Screening films that contain lead for a target ionisation energy

Which of 14 films that contain lead reaches an ionisation energy of 5.806 eV within 0.100 eV? We answer this by calculating each candidate in turn with PBEsol in VASP 6.6.1. Previous calculations supply the band gap for each candidate, listed here.

\begin{tabular}{lrrr}
\hline
candidate & crystal structure & film & band gap (eV) \\
\hline
Pb5Te2Se3(100) & C2/m & 12.7 Å & 0.92 \\
CaPbF4(010) & P2\_1/m & 3.8 Å & 5.12 \\
BaPbH6(11-20) & R-3m & 3.6 Å & 0.86 \\
PbTe(110) & rock salt & 4.6 Å & 1.05 \\
PbSbAsO6(11-20) & P312 & 5.1 Å & 2.81 \\
SnPb4Te4Se(11-20) & R3m & 6.8 Å & 0.43 \\
Sn2Pb3Te4Se(100) & I4mm & 4.5 Å & 0.94 \\
SnPb4Te5(11-20) & R-3m & 4.5 Å & 0.94 \\
CsPbBr3(100) & I4/mcm & 16.2 Å & 2.09 \\
PbClF(100) & P4/nmm & 4.1 Å & 3.71 \\
Pb5SeS4(11-20) & R-3m & 4.2 Å & 1.69 \\
Si2PbC3(11-20) & P3m1 & 9.9 Å & 0.45 \\
Pb3Te2Se(10-10) & P-3m1 & 15.5 Å & 0.53 \\
Sn3PbO8(100) & Cmmm & 10.2 Å & 0.53 \\
\hline
\end{tabular}

Among films that contain lead, a larger band gap mostly goes with a higher ionisation energy, according to earlier results. The search uses this to pick the next candidate. For PbSbAsO6(11-20), the first candidate, we obtain an ionisation energy of 6.721 eV. The result exceeds the target. We therefore pick Pb5SeS4(11-20), whose band gap is smaller at 1.69 eV, and obtain 4.824 eV. From a linear estimate, the target lies at a band gap of about 2.27 eV. Among the candidates left, CsPbBr3(100) is closest with 2.09 eV, giving 5.766 eV. It is the crystal the search is after, so no further candidate is checked.